# Which of the crystals that contain carbon comes closest to the wanted effective electron mass

The search concerns 10 crystals that contain carbon. The aim is to find one with an effective electron mass of 0.349 mₑ ± 0.020 mₑ, calculating the candidates one at a time with r2SCAN+rVV10 in VASP.

Earlier calculations provide the following band gap for the candidates.

| candidate | structure | band gap (eV) |
|---|---|---|
| NaCNO | Cm | 5.09 |
| ZrSiC2 | P6_3mc | 1.09 |
| SiPbC2 | P-4m2 | 1.08 |
| Se2C | Pa-3 | 2.60 |
| SiSnC2 | P-6m2 | 0.68 |
| SiSnC2 | P-4m2 | 1.37 |
| CaCdC2O6 | R-3 | 4.24 |
| GeSiC2 | P-4m2 | 1.76 |
| NaAuC2N2 | R-3 | 1.53 |
| SiC | wurtzite | 2.61 |

Earlier results for crystals that contain carbon show that those with a larger band gap mostly have a larger effective electron mass. This guides the choice. For the first candidate, NaCNO, the calculated effective electron mass is 0.632 mₑ. Since the value is too high, the search moves to a smaller band gap. CaCdC2O6, with 4.24 eV, gives 0.807 mₑ. The result for CaCdC2O6 moved away from the target, against the rule of thumb. The band gap is evidently not all that counts. The search continues. A value above the target calls for a smaller band gap. The choice is SiC, whose band gap is 2.61 eV, and its result is 0.349 mₑ. The target was 0.349 mₑ. This crystal meets it within the tolerance, so the search stops here.